For CaSnB2O6 (R-3), find the pressure that gives a lattice parameter c of 15.178 Å, within 0.060 Å. Method PBE, program VASP 6.6.1. The settings are limited to 0, 4, 8, 12 and 16 GPa.

Start at 4 GPa, giving 16.005 Å. The value is too high. Since pressure usually shortens the lattice parameters, the next setting is 12 GPa, which gives 15.435 Å. The last two points, joined by a straight line, give about 15.6 GPa. Closest available is 16 GPa, giving 15.188 Å. This lies within tolerance. No further runs are needed.